For GaN (wurtzite), the question is which biaxial strain in the plane normal to [001] gives a volume per atom of 11.51 Å³, with a tolerance of 0.01 Å³. The runs use r2SCAN in the unnamed plane-wave code. Calculations are available only at -3.37, -2.25, -1.74, 0, +0.79, +0.95, +1.53 and +3.84 %.

Starting at 0 %, the result is 11.37 Å³. So far the value is too low. It is known that stretching a crystal usually gives it more volume, and this points to +0.79 % as the next setting. The calculation there gives 11.51 Å³. The result is within the tolerance, and with that the search is complete after two runs.